We want a density of 7.298 g/cm³ for YRh2Si2 (I4/mmm), within 0.010 g/cm³. The setting to change is the pressure. All runs are MACE-MPA-0 calculations in MACE. The choice is limited to 0, 2, 4 and 6 GPa. A run at a setting in between is not possible.

The first setting is 0 GPa. It gives 7.029 g/cm³.

From physics we know that pressure raises the density. The current value is too low, so we move to 2 GPa. The result is 7.126 g/cm³.

We draw a straight line through the last two results. It meets the target near 5.5 GPa. We run at 6 GPa, the closest setting, and get 7.301 g/cm³.

It is within the tolerance. So three runs were enough to reach the target.